Screening crystals that contain nitrogen for a target band gap

The task is to find, among 11 crystals that contain nitrogen, a crystal with a band gap of 0.6 eV to within 0.1 eV. Each candidate is calculated in turn with PBEsol in SIESTA. The crystal structures used here had been relaxed beforehand with a different method, PBE.

The candidates and their known mean atomic mass are listed below.

| candidate | structure | mean atomic mass (u) |
|---|---|---|
| Si2PbN4 | I-42d | 46 |
| MgZrN2 | R-3m | 36 |
| TaWCN | Pmm2 | 98 |
| Al2GaInN4 | P3m1 | 37 |
| ScAlN2 | P4/mmm | 25 |
| Sc2AlGa3N6 | Cm | 34 |
| Nb2VCN2 | P-3m1 | 46 |
| AlW2N | P6_3/mmc | 102 |
| AlGa2In3N6 | C2/m | 50 |
| YIn2N3 | Immm | 60 |
| Al3Ga3In2N8 | Pm | 39 |

The choice of candidates was guided by earlier results for crystals that contain nitrogen, in which a higher mean atomic mass mostly came with a smaller band gap.

1. The first candidate is YIn2N3, whose band gap comes out as 0.2 eV.
2. The value falls short of the target, so the next candidate has a lower mean atomic mass. This is Si2PbN4, with 46 u, and it gives 0.8 eV.
3. From the last two results, a linear estimate suggests a mean atomic mass of about 51 u. Among the remaining crystals, AlGa2In3N6 (50 u) lies nearest and gives 0.6 eV.

This crystal therefore meets the target of 0.6 eV, which completes the search after three runs.